For Ga2Cu2Se3S (C2), the lattice parameter b depends on the pressure. Runs with r2SCAN+rVV10 in the unnamed code are used to find where it equals 5.453 Å, within 0.004 Å. The settings open to calculation are 0, 1, 2, 3 and 4 GPa.

The first run, at 0 GPa, gives 5.518 Å. The value so far is too high. It is known that pressure usually shortens the lattice parameters. The next setting is therefore 2 GPa, on the side this points to. It gives 5.473 Å. The last two runs define a straight line. It meets the target at roughly 2.9 GPa, so the next run is at 3 GPa. The value is 5.453 Å. With this result the target is met within the tolerance. In total the search took three runs.